The question here is which of 10 crystals that contain oxygen has a minimum direct gap of 2.44 eV, within 0.09 eV. The minimum direct gap is calculated with r2SCAN+D4 in the unnamed plane-wave code, one candidate at a time. For each candidate the formation energy is already known from earlier calculations. These values are collected below.

| candidate | structure | formation energy (eV/atom) |
|---|---|---|
| Bi2SBr2O | P-4m2 | -0.8515 |
| Ga2O3 | Cmcm | -1.8706 |
| Sr3SiO | Pnma | -1.5009 |
| LaBiTeO2 | I4mm | -2.1555 |
| Sr3Al2O6 | I4/mmm | -3.2140 |
| LaCuO2 | R-3m | -2.5125 |
| LuGaO3 | R-3 | -2.9415 |
| NaGaO2 | P3m1 | -1.7558 |
| LiBiO2 | P4mm | -1.5588 |
| Ba2Cu2O3 | C2/m | -1.8351 |

The choice is guided by a trend seen in earlier results for crystals that contain oxygen: a higher formation energy mostly comes with a smaller minimum direct gap.

The first candidate is Bi2SBr2O, and its minimum direct gap comes out as 2.00 eV. This is too low, so we turn to a crystal with a lower formation energy: LiBiO2, with -1.5588 eV/atom. It gives 2.17 eV. Following a straight line through the previous two results leads to a formation energy of about -2.6822 eV/atom, so the next candidate is LaCuO2, at -2.5125 eV/atom. It gives 2.75 eV. A linear estimate from the last two results suggests a formation energy near -2.0028 eV/atom. The closest remaining candidate is Ga2O3, at -1.8706 eV/atom, which yields 2.42 eV. The result agrees with 2.44 eV within the tolerance, so this is the crystal that was sought.